## Search for the biaxial strain in the (111) plane that gives Mn2FeCo (F-43m) a target in-plane stress

The question is at which biaxial strain in the (111) plane the in-plane stress of Mn2FeCo (F-43m) reaches 8.094 GPa, within 0.800 GPa. Calculations with PBE in the unnamed plane-wave code answer it. No runs can be made at settings other than -2, -1, +1 and +2 %.

Run 1: −2 %. Result: −8.872 GPa. Status: the value is too low. Known relation: more stretching needs more tensile stress. Next setting: +1 %. Result: 3.954 GPa.

The last two results define a straight line. It meets the target near +2.0 %. The next run is at +2 %, the nearest available setting, and gives 7.576 GPa. The tolerance is met. The search concludes with three runs in total.